## Finding a crystal with a given longitudinal speed of sound among crystals that contain magnesium

The target is a longitudinal speed of sound of 5.95 km/s, with a tolerance of 0.05 km/s. There are 8 crystals that contain magnesium to choose from. We calculate them one at a time, with SevenNet-0 in SevenNet.

The next table shows one known value per candidate. It is the mean nearest-neighbour distance, taken from earlier calculations.

```
candidate	structure	mean nearest-neighbour distance (Å)
Mg2Zn3Cd2O7	R3m	2.0218
MgHgTeSe	P3m1	2.6755
Mg3Zn3Cd2O8	Cm	2.0185
Mg2Zn2CdO5	Imm2	2.0177
Mg2Zn3O5	R3m	1.9981
MgZn4O5	I-4m2	2.0005
Mg3Sc2Al3InO12	Cm	1.9507
MgZr4ZnO10	Amm2	2.0522
```

The mean nearest-neighbour distance is a good guide here. For crystals that contain magnesium, earlier results show that a larger mean nearest-neighbour distance mostly means a lower longitudinal speed of sound. We choose candidates with this in mind.

Our first choice is Mg2Zn3Cd2O7. For it we obtain 5.47 km/s. This result is too low. So we pick a crystal with a smaller mean nearest-neighbour distance. We choose Mg3Sc2Al3InO12, whose mean nearest-neighbour distance is 1.9507 Å. It gives 7.89 km/s. A linear estimate from the last two results places the target near a mean nearest-neighbour distance of 2.0077 Å. The closest remaining candidate is MgZn4O5, at 2.0005 Å, giving 6.02 km/s. This result is too high. So we pick a crystal with a larger mean nearest-neighbour distance. We choose Mg2Zn2CdO5, whose mean nearest-neighbour distance is 2.0177 Å. It gives 5.92 km/s. That is a match. The crystal meets the target of 5.95 km/s, and the search ends after four runs.